Among 14 crystals of space group I-4m2, one with a maximum zone-centre phonon frequency without LO shift of 505 cm⁻¹ is sought. The tolerance is 40 cm⁻¹. Calculations run one by one with UPET 0.3.1 and PET-OMAD-S.

The table below lists one value per candidate. That value is the mean nearest-neighbour distance, taken from earlier calculations.

```
candidate	mean nearest-neighbour distance (Å)
Si5Ge3C2	2.16
Mg2HgTe2Se	2.70
Al5SbAs2P2	2.44
TiAlN	2.00
TiTaNb2C4	2.19
Sc2GeS4	2.54
AlIn2As2N	2.34
B7PN6	1.59
Ge3Pb5C2	2.53
KNaPdH4	1.94
In2GeS4	2.54
AlIn6Sb7	2.79
Si7Sn3	2.46
Ge5C	2.26
```

For crystals of space group I-4m2, the mean nearest-neighbour distance and the maximum zone-centre phonon frequency without LO shift tend to move in opposite directions. A larger mean nearest-neighbour distance usually means a lower maximum zone-centre phonon frequency without LO shift. The search uses this pattern.

1. For AlIn6Sb7, the first candidate, the maximum zone-centre phonon frequency without LO shift is 300 cm⁻¹.
2. This is below the target. The next candidate should have a smaller mean nearest-neighbour distance. The choice is Mg2HgTe2Se (2.70 Å), which gives 271 cm⁻¹.
3. The step to Mg2HgTe2Se went the wrong way. The rule of thumb does not always hold. The mean nearest-neighbour distance is one factor among others. A result that is too low calls for a smaller mean nearest-neighbour distance. The candidate Sc2GeS4 has 2.54 Å. It yields 312 cm⁻¹.
4. The value is too low. The search moves to a smaller mean nearest-neighbour distance. For Al5SbAs2P2, with 2.44 Å, the result is 418 cm⁻¹.
5. The linear estimate from the last two results is a mean nearest-neighbour distance of roughly 2.36 Å. AlIn2As2N, with 2.34 Å, is the closest of those left, and its result is 420 cm⁻¹.
6. The target is higher. Hence Ge5C is tried, whose mean nearest-neighbour distance is smaller at 2.26 Å. Its value is 518 cm⁻¹.

With this result the search is complete after six runs. This crystal is the answer.